**Screening crystals that contain lutetium for a target formation energy**

We searched among 10 crystals that contain lutetium for one with a formation energy of -1.24 eV/atom, within 0.10 eV/atom, calculating the formation energy with PBEsol in VASP 6.6.1 for one candidate at a time. The candidates and their mean nearest-neighbour distance, taken from earlier calculations, are summarised in the following table.

| candidate | mean nearest-neighbour distance (Å) |
|---|---|
| LuNi2 (cubic Laves) | 2.606 |
| Cs2LuAgI6 (Fm-3m) | 3.182 |
| LuVS4 (I4_1/amd) | 2.222 |
| Lu2YSc3O9 (P3m1) | 2.165 |
| LuPb2AsO6 (P4/mmm) | 2.120 |
| LuInPd2 (Heusler) | 2.866 |
| LuAgSi (P-62m) | 2.702 |
| LuYAl2O6 (P4/mmm) | 1.976 |
| LiLuCu2 (Heusler) | 2.754 |
| Lu4Ag2AuRu (R-3m) | 2.887 |

Earlier results for crystals that contain lutetium show that those with a larger mean nearest-neighbour distance mostly also have a higher formation energy, and this trend guided the choice among the candidates.

1. The first candidate, LuPb2AsO6, gives a formation energy of -1.64 eV/atom.
2. As the value lies below the target, the search continued with LuVS4, which has a larger mean nearest-neighbour distance of 2.222 Å and gives -1.17 eV/atom.

This crystal is therefore the one sought, and the search ended after two runs.